# Which of the crystals of space group Amm2 has the wanted density

Which of 14 crystals of space group Amm2 has a density of 5.08 g/cm³, within 0.20 g/cm³? The density is calculated with PBE+D3(BJ) in CP2K 2026.2, one candidate at a time. For all candidates, the mean atomic mass is known in advance:

\begin{tabular}{lr}
\hline
candidate & mean atomic mass (u) \\
\hline
Ga3InAs2P2 & 66.97 \\
Si4GeC3 & 27.63 \\
GePb4C3 & 117.18 \\
SrCa3Zn2N4 & 39.46 \\
GaIn3Sb2P2 & 89.96 \\
CsRbSr2Cl6 & 60.63 \\
LiPb & 107.07 \\
Ga3InAs2N2 & 62.73 \\
MgZn3Te4 & 91.36 \\
In3Ag2Au & 126.19 \\
SrCa3Zn2P4 & 46.25 \\
Al4AsP3 & 34.47 \\
In4Sb3As & 112.44 \\
SrCa3Zn2As4 & 63.83 \\
\hline
\end{tabular}

In crystals of space group Amm2, as earlier results show, the density is mostly higher where the mean atomic mass is higher. This points to which candidate to take.

For the first candidate, CsRbSr2Cl6, the calculation gives 3.05 g/cm³. Too low. A higher mean atomic mass should help, so the next candidate is GaIn3Sb2P2, with a mean atomic mass of 89.96 u. It gives 5.18 g/cm³. No further crystals need to be checked, since this one is within the tolerance of the target.